Among 11 crystals of space group I4/mmm, one is to be found whose Debye temperature equals 181 K within a tolerance of 10 K. The candidates are calculated one after another, with PET-OMat-S in UPET.

For all candidates, the mean atomic mass is known in advance. The values are as follows.

```json
[
  {"candidate": "Zr2TaN3", "mean atomic mass (u)": 68},
  {"candidate": "FeCo2Ni2", "mean atomic mass (u)": 58},
  {"candidate": "Al4Co2RhRu", "mean atomic mass (u)": 54},
  {"candidate": "Co2Ag", "mean atomic mass (u)": 75},
  {"candidate": "InNi2Cu", "mean atomic mass (u)": 74},
  {"candidate": "TaAl2Pt", "mean atomic mass (u)": 107},
  {"candidate": "Fe2Ni", "mean atomic mass (u)": 57},
  {"candidate": "Sr2MnS4", "mean atomic mass (u)": 51},
  {"candidate": "YGa2Pt2", "mean atomic mass (u)": 124},
  {"candidate": "Hf4CN3", "mean atomic mass (u)": 96},
  {"candidate": "TiW2", "mean atomic mass (u)": 139}
]
```

Among crystals of space group I4/mmm, a higher mean atomic mass has mostly been found to go with a lower Debye temperature. The choice of candidates is guided accordingly.

The first candidate chosen is Sr2MnS4. Its Debye temperature is calculated as 278 K.

The value lies above the target. A candidate with a higher mean atomic mass is therefore needed, and Co2Ag, with 75 u, is calculated, giving 336 K.

Against expectation, Co2Ag has taken the search further from the target. Thus the mean atomic mass alone does not decide the outcome, and further candidates must be tried. As the result is too high, TaAl2Pt is taken next, its mean atomic mass of 107 u being higher. The calculation gives 186 K.

This crystal meets the target within the tolerance, and no further candidates are examined after three runs.